For BiSCl (Pnma), the goal is a minimum direct gap of 2.116 eV, with a tolerance of 0.010 eV. The setting to vary is the biaxial strain in the (001) plane, and each run is an r2SCAN+D4 calculation in VASP. Before these calculations, the crystal structures were relaxed with PBE+D3(BJ). The available runs cover -1.5, 0, +1.5 and +3 % and nothing in between.

The first run, at 0 %, gives 2.188 eV. To see which way the value moves after a first result that is too high, we add a run at +3 % and obtain 2.057 eV. A linear estimate from the last two results points to about +1.6 %. We run the nearest available setting, +1.5 %, and get 2.113 eV. This result falls inside the tolerance, and the search stops here.